Target: an in-plane stress of 5.08 GPa (tolerance 0.50 GPa) for NiPd2PtSi4 (Pm), adjusted through the biaxial strain in the (001) plane. Method: LDA, VASP 6.6.1. The computed settings are restricted to -2, -1, +1 and +2 %.

The first run, at -2 %, gives -5.19 GPa. Because more stretching needs more tensile stress and the present value is too low, setting +1 % was taken next. It gave 2.53 GPa. The last two results, connected by a straight line, meet the target at about +2.0 %. At +2 %, the closest available setting, the result is 4.97 GPa. The deviation from the target of 5.08 GPa is within the tolerance, and the search ends after three runs.